Finding the strain along [100] under uniaxial stress that gives Sn4PbSe5 (I4/mmm) a chosen transverse strain

Sought: the strain along [100] under uniaxial stress at which Sn4PbSe5 (I4/mmm) has a transverse strain of -0.87 %, within 0.09 %. Calculations with PET-OMAD-S in UPET. Calculations can be run at -2.4, -1.2, +1.2 and +2.4 % and at no other settings.

The first run, at -2.4 %, gives 0.91 %. The result is too high, and a crystal that is stretched in one direction usually shrinks across it. The search therefore continues with +1.2 %, giving -0.46 %. A straight line through the last two results points to about +2.3 %. The nearest setting, +2.4 %, gives -0.90 %. That matches -0.87 % within tolerance, and the search stops here, after three runs.